Question: for which shear strain between [1-100] and [0001] is the mean nearest-neighbour distance of Nb8CN7 (P-3m1) equal to 2.175 Å, within 0.002 Å? I settle it with calculations at the PBE level in VASP. I can only carry out calculations at 0, +1.5, +3 and +4.5 % and at no other setting.

A first run at 0 % yields 2.209 Å. Starting from the extreme setting gave a value that is too high, so I move inward to +3 %. The result is 2.188 Å. From the last two points, a straight line gives roughly +4.9 %. The closest setting I can use is +4.5 %, and it gives 2.176 Å. The result lies within the tolerance, and I end the search.